Among 11 crystals of three elements, we look for one with a formation energy of -1.07 eV/atom within 0.10 eV/atom, calculating the formation energy with PBE in the unnamed plane-wave code for one candidate at a time.

The following table shows the mean nearest-neighbour distance of each candidate, taken from earlier calculations.

```
candidate                  mean nearest-neighbour distance (Å)
CaLiF3 (cubic perovskite)                                2.036
ScTaO4 (P-4m2)                                           2.019
Ga3InB (Pm-3m)                                           2.445
Mn2NiSn (Ama2)                                           2.509
Zr4Al3Ga (Pmmm)                                          2.980
HfZnO3 (Cm)                                              1.983
TiSn3S8 (R-3m)                                           2.526
Pt2SiGe (P2_1)                                           2.458
HfRuN2 (P-6m2)                                           2.228
HfTaN2 (P-3m1)                                           2.258
CoSb2O4 (P4_2/mbc)                                       2.002
```

Earlier results establish a rule that holds for crystals of three elements: the mean nearest-neighbour distance and the formation energy mostly rise together. This rule steers the search.

We calculate HfZnO3 first and obtain -2.47 eV/atom.

This is too low, so we turn to a crystal with a larger mean nearest-neighbour distance: HfTaN2, with 2.258 Å, which gives -1.05 eV/atom.

This crystal meets the target of -1.07 eV/atom, and the search stops.